Finding the biaxial strain in the (100) plane that gives NiPdPt2Si4 (Pm) a target density

For NiPdPt2Si4 (Pm), we look for the biaxial strain in the (100) plane that gives a density of 9.767 g/cm³ within 0.020 g/cm³, using PBE calculations in VASP. The setup permits runs at -2.4, -1.2, 0, +1.2 and +2.4 %. No intermediate or further settings enter the calculation.

Starting at 0 %, we find 9.540 g/cm³.

So far the value is too low. We know that stretching a crystal usually lowers its density. The next run therefore uses -2.4 % and returns 9.759 g/cm³.

With this result inside the tolerance around the target of 9.767 g/cm³, the search concludes after two runs.